Search among films with (11-20) faces for a given electron affinity

This search covers 10 films with (11-20) faces. The target electron affinity is 3.802 eV, within 0.090 eV. Candidates are calculated one after the other with optB88-vdW in SIESTA 5.4.2. Before these calculations, the structures had been relaxed with PBEsol. Known values of band gap from earlier calculations are given in the table for each candidate.

\begin{tabular}{lrrr}
\hline
candidate & crystal structure & film & band gap (eV) \\
\hline
InAgO2(11-20) & R-3m & 4.9 Å & 0.7 \\
ZnSiN2(11-20) & R3m & 4.6 Å & 1.1 \\
AlIn2Sb2N(11-20) & P3m1 & 4.1 Å & 1.6 \\
YAlO3(11-20) & R-3c & 5.3 Å & 4.1 \\
MgZn2P2(11-20) & – & 8 Å, Zn at the surface & 1.0 \\
MgZnCdP2(11-20) & – & 8 Å, Cd at the surface & 0.4 \\
AlBiO3(11-20) & R3c & 5.4 Å & 2.3 \\
SrCa4S5(11-20) & R-3m & 6.1 Å & 1.4 \\
LiGaO2(11-20) & R-3m & 8.7 Å & 2.6 \\
TlBiTeSe(11-20) & R3m & 8.7 Å & 0.9 \\
\hline
\end{tabular}

Earlier results for films with (11-20) faces show a trend. Those with a larger band gap mostly have a smaller electron affinity. This guides the choice of candidates.

AlIn2Sb2N(11-20) is calculated first. The electron affinity is 3.559 eV. Too low. So the next candidate has a smaller band gap. This is SrCa4S5(11-20), at 1.4 eV. Result: 2.408 eV. SrCa4S5(11-20) moved the value away from the target, against the rule of thumb. The band gap alone does not decide the result. The search continues. A smaller band gap is called for, as the last value was too low. For InAgO2(11-20), with a band gap of 0.7 eV, the calculation gives 4.606 eV. A straight line through the last two results puts the target at a band gap of about 1.0 eV. Of the candidates left, MgZn2P2(11-20) comes nearest with 1.0 eV, and it gives 3.692 eV. A linear estimate places the target near a band gap of 1.0 eV. The next candidate is TlBiTeSe(11-20) (0.9 eV), the closest of those remaining, with a result of 3.813 eV. It meets the target of 3.802 eV within the tolerance. The search stops after five runs.